At which biaxial strain in the (0001) plane does the strain normal to the plane of KLiTa2O6 (R3) come to -0.48 %, within 0.05 %? We answer this with r2SCAN calculations in the unnamed code. Calculations are available only at -1.5, -0.75, +0.75 and +1.5 %.

The first run, at -1.5 %, gives 0.56 %. The value so far is too high. Since a crystal that is stretched in a plane usually gets thinner across it, the next run used +0.75 %, which gave -0.20 %. Drawing a straight line through the last two results gives about +1.58 % for the target. At +1.5 %, the nearest setting available, the result is -0.48 %. This value falls within the tolerance, and no further runs are needed.